Among 11 crystals of four elements, which reaches a formation energy of −0.514 eV/atom to within 0.100 eV/atom? VASP 6.6.1 calculations with LDA, one candidate at a time, will tell. Earlier calculations give the following volumes per atom for the candidates.

| candidate | structure | volume per atom (Å³) |
|---|---|---|
| CoNiPtSi6 | Imm2 | 13.533 |
| HfTi2CN2 | I4/mmm | 10.148 |
| AlGaSbAs | Pm | 25.279 |
| Ni3PdPt4Si8 | Pm | 13.523 |
| Al2Ga4Sb3As3 | P3m1 | 25.096 |
| SrAl2SnO6 | R32 | 10.104 |
| CuAgAuSn | F-43m | 16.590 |
| NbIrRu2O8 | Cmm2 | 10.561 |
| Zn6P3Br2Cl | P31m | 21.826 |
| CaHf2SnO6 | Amm2 | 13.472 |
| Sc3AlInN5 | R3m | 10.652 |

Earlier results for crystals of four elements show that those with a larger volume per atom mostly have a higher formation energy. This guides the choice of candidates. Starting with Ni3PdPt4Si8, the formation energy comes out at −0.672 eV/atom. Below the target. Next is CoNiPtSi6, whose volume per atom is larger at 13.533 Å³, with a result of −0.541 eV/atom. This crystal is the one sought, and the search ends here.